The aim was a transverse strain of 1.01 % for InAg (WC type), to within 0.09 %, by adjusting the strain along [11-20] under uniaxial stress. The calculations used LDA in CP2K 2026.2. Please keep in mind that only -2, -1, +1 and +2 % can be computed. Intermediate settings are not accessible.

At −1 %, the calculation gives 0.41 %.

At this point the result is too low. It is known that a crystal that is stretched in one direction usually shrinks across it, so the search moves to −2 %. This gives 1.01 %.

This meets the target within the tolerance. The search is complete after two runs.